This workflow looks for the pressure that brings the volume per atom of CaTi2PbO6 (P4/mmm) to 12.163 Å³, allowing a deviation of 0.020 Å³, and answers the question with MACE-MPA-0 calculations in MACE 0.3.16. Calculations are limited to a fixed set of settings, namely 0, 2, 4 and 8 GPa.

The search begins at 4 GPa, where the calculation gives 11.900 Å³. The latest result is too low. The next setting is taken from the side indicated by the fact that pressure lowers the volume per atom, so the search proceeds to 0 GPa, where the value is 12.156 Å³. After two runs, the setting 0 GPa gives 12.156 Å³, close enough to 12.163 Å³ to end the search.